Goal: find a crystal among 11 crystals of space group C2 with an electronic permittivity of 5.018 ± 0.100. Each candidate gets its own PBEsol run in Quantum ESPRESSO 7.5.

Here is the band gap for each candidate, taken from earlier calculations.

```
candidate   band gap (eV)
AgAsO2              2.270
SiO2                5.763
Si2CO6              6.167
BaSrC4S4N4          3.671
Si2SnO6             3.327
HfSi2O6             5.089
Si3Ge2SnN8          2.302
TiSi2O6             4.338
AlBN2               2.616
CO2                 7.544
HfSi3Ge2N8          1.918
```

Earlier results for crystals of space group C2 show that those with a larger band gap mostly have a lower electronic permittivity. That guides which candidate to try.

I started with Si2CO6, which gives an electronic permittivity of 2.800. Too low. Going to a smaller band gap, I picked Si2SnO6 (3.327 eV), which gives 2.839. The result is below the target, so the next candidate should have a smaller band gap. HfSi3Ge2N8 has 1.918 eV and comes out at 5.830. The last two results, joined by a straight line, point to a band gap of about 2.301 eV. Among the candidates left, Si3Ge2SnN8 is nearest, with 2.302 eV, and gives 5.426. A straight line through the last two results puts the target at a band gap of about 2.690 eV. Among the remaining candidates, AlBN2 comes nearest, at 2.616 eV. It gives 5.016. That matches the target of 5.018, and the search is done after five runs.